This section shows how the strain along [0001] under uniaxial stress needed for a uniaxial stress of 8.2 GPa in SiC (R3m) can be found by calculation. We accept a deviation of 0.9 GPa and use r2SCAN in the unnamed code. In the present case, a calculation can be run at -1.6, -0.8, +0.8 and +1.6 % only.

The first run, at +0.8 %, gives 4.5 GPa. The current value is too low. From physics we expect the following: more stretching needs more tensile stress. Following this, we continue with +1.6 % and obtain 8.8 GPa. This is within the tolerance of the target, so the search ends here after two runs.